We seek the biaxial strain in the (0001) plane that brings the volume per atom of SrZrAg2Sn2 (R3m) to 24.989 Å³, within 0.030 Å³, using AM05 calculations in SIESTA 5.4.2. Given: calculations can be carried out at -1.6, -0.8, 0, +0.8 and +1.6 % and at no intermediate or further setting.

The first run is at 0 % and gives 25.280 Å³. Result so far: too high. Known relation: stretching a crystal usually gives it more volume. Next setting accordingly: -0.8 %. Value: 25.098 Å³. By a straight line through the last two points, the target lies at about -1.28 %. Next run at -1.6 %, the nearest possible setting, gives 24.929 Å³. The target 24.989 Å³ falls between the results for -1.6 % and -0.8 %, which are adjacent settings. Both miss the tolerance. Closest: -1.6 %, at 24.929 Å³. A straight line between the two results crosses the target near -1.32 %.